# Finding the pressure at which Co2Ni2RuSi10 (R3m) reaches the wanted lattice parameter c

The task is to find the pressure at which Co2Ni2RuSi10 (R3m) has a lattice parameter c of 47.32 Å, within 0.02 Å. I use PET-OMAD-S calculations in UPET 0.3.1 for it. The available runs cover 0, 1.5, 3 and 4.5 GPa, with nothing in between.

The first run, at 0 GPa, gives 47.71 Å. At this point the result is too high, and pressure usually shortens the lattice parameters. That points to 3 GPa, and the run there gives 47.45 Å. A straight line through the last two runs reaches the target at about 4.5 GPa. The nearest setting available is 4.5 GPa, and it gives 47.32 Å. That result is close enough to 47.32 Å, and the search ends after three runs.